One at a time, candidates from 9 films that contain gallium are calculated with HSE06@PBE in GPAW 26.7.0, until one shows an ionisation energy of 5.75 eV within 0.07 eV. Structural relaxation was done beforehand with PBEsol, a different method from that of the calculations themselves.

Earlier calculations provide the band gap for all candidates, shown in the table.

| candidate | crystal structure | film | band gap (eV) |
|---|---|---|---|
| GaP(110) | zinc blende | 13.5 Å | 1.6 |
| Ga5AsP4(010) | Cm | 5.8 Å | 1.0 |
| GaAlAs2(11-20) | P3m1 | 4.0 Å | 2.6 |
| Li3AlGa2O6(010) | C2/m | 4.3 Å | 3.7 |
| AlGaInP3(010) | Imm2 | 4.0 Å | 2.5 |
| GaAgSeS(010) | Cc | 12.3 Å | 2.3 |
| Ga2O3(10-11) | R-3c | 6.2 Å | 4.4 |
| AlGa2As2P(11-20) | P3m1 | 5.9 Å | 0.9 |
| GaInO3(10-10) | P6_3/mmc | 5.8 Å | 2.9 |

Earlier results for films that contain gallium show that those with a larger band gap mostly have a higher ionisation energy. This guides the choice of the next candidate.

The first candidate is Ga2O3(10-11), with an ionisation energy of 9.15 eV.

The result is above the target. The next candidate, Ga5AsP4(010), has a smaller band gap of 1.0 eV and gives 5.74 eV.

Since the value is within the tolerance, this crystal is the answer, and no further crystals need to be checked.